Find the share of Au replaced by Ag at which RbAuC2N2 (R-3) has a lattice parameter c of 26.65 Å, within 0.02 Å. The runs use PET-OMat-S in UPET. The search is restricted to 0, 33.3, 66.7 and 100 %, since no other settings can be run.

At 0 %, the first run gives 26.33 Å. Too low already at the end setting: this leaves only the settings on one side. Trying 66.7 % next gives 26.64 Å. Close enough to 26.65 Å, within the tolerance. Done.